For 10 films with (100) faces, the aim was to find one with an ionisation energy of 6.9 eV, within 0.1 eV. The ionisation energy was obtained one candidate at a time, with AM05 in SIESTA 5.4.2. The crystal structures had been relaxed with PBE before these calculations were made. For each candidate the band gap was known beforehand from earlier calculations, as shown in the following table.

```json
[
  {"candidate": "LiBeAs(100)", "crystal structure": "P4/nmm", "film": "7.5 Å", "band gap (eV)": 1.3},
  {"candidate": "In5AsN4(100)", "crystal structure": "Imm2", "film": "5.5 Å", "band gap (eV)": 0.5},
  {"candidate": "MgO(100)", "crystal structure": "P4_2/mnm", "film": "8.3 Å", "band gap (eV)": 3.1},
  {"candidate": "CdHg4Se5(100)", "crystal structure": "I-4m2", "film": "8.9 Å", "band gap (eV)": 0.9},
  {"candidate": "Zn4HgTeSe4(100)", "crystal structure": "Imm2", "film": "8.4 Å", "band gap (eV)": 1.4},
  {"candidate": "Pb5SeS4(100)", "crystal structure": "Immm", "film": "4.3 Å", "band gap (eV)": 1.7},
  {"candidate": "MgZnO2(100)", "crystal structure": "C2/m", "film": "6.4 Å", "band gap (eV)": 2.3},
  {"candidate": "BaZrS3(100)", "crystal structure": "Pnma", "film": "10.8 Å", "band gap (eV)": 0.9},
  {"candidate": "ZnSiO3(100)", "crystal structure": "C2/m", "film": "5.9 Å", "band gap (eV)": 3.2},
  {"candidate": "CsVAs2Te7(100)", "crystal structure": "C2", "film": "5.3 Å", "band gap (eV)": 0.3}
]
```

Among films with (100) faces, earlier results indicate that the ionisation energy is mostly higher where the band gap is larger. This served as a guide in the search.

The first calculation was done for CsVAs2Te7(100) and gave an ionisation energy of 4.6 eV.

Too low, so the search moved to a larger band gap, choosing MgO(100) at 3.1 eV. It gave 5.2 eV.

To bring the result up, ZnSiO3(100) was taken next, as its band gap of 3.2 eV is larger. It gave 7.2 eV.

No crystal meeting the criteria was identified in three runs. A band gap in the range 3.1 eV to 3.2 eV is indicated by the results and by the rule used for the search, but no candidate that has not yet been tried lies in that range. The best result, 7.2 eV, was obtained for ZnSiO3(100).